**Screening of crystals that contain beryllium for a specified maximum zone-centre phonon frequency without LO shift**

To determine which of 9 crystals that contain beryllium has a maximum zone-centre phonon frequency without LO shift of 536.4 cm⁻¹ (tolerance 20.0 cm⁻¹), successive MACE-MPA-0 calculations were performed in MACE 0.3.16, one candidate at a time. The following table gives the known mean atomic mass of each candidate.

```
candidate    structure  mean atomic mass (u)
Be2Cd4Se3S3       P3m1                 66.73
YNbBe2Si2        P-3m1                 42.67
Be3CdTe3Se        Pmm2                 75.15
ZnBe3O4           Amm2                 19.55
BeCd4Se5           I-4                 85.35
BeNiCu2         P4/mmm                 48.70
Be2GeSnAs4         I-4                 63.63
TaVBe2B2         P-6m2                 45.26
BeO           wurtzite                 12.51
```

Among crystals that contain beryllium, earlier results show that a higher mean atomic mass generally goes with a lower maximum zone-centre phonon frequency without LO shift. This trend guided the choice of candidates.

We began with BeCd4Se5, for which the maximum zone-centre phonon frequency without LO shift was calculated to be 419.8 cm⁻¹. To raise the value, a candidate with a lower mean atomic mass was selected. Be3CdTe3Se, with 75.15 u, gave 517.4 cm⁻¹. As the value lies within the tolerance, this is the crystal sought, found after two runs.